The question is at which biaxial strain in the (001) plane the mean nearest-neighbour distance of ZnO (zinc blende) reaches 1.9758 Å, within 0.0009 Å. Calculations with Tersoff in LAMMPS 22 Jul 2025 provide the answer. Only the settings -2, -1, 0, +1 and +2 % can be examined, as the runs are restricted to these values.

Starting at 0 %, the calculation gives 1.9712 Å.

It is known that stretching a crystal usually moves its atoms apart. As the result so far was too low, the search continued with +1 %, yielding 1.9752 Å.

That result falls within the tolerance, which brought the search to an end.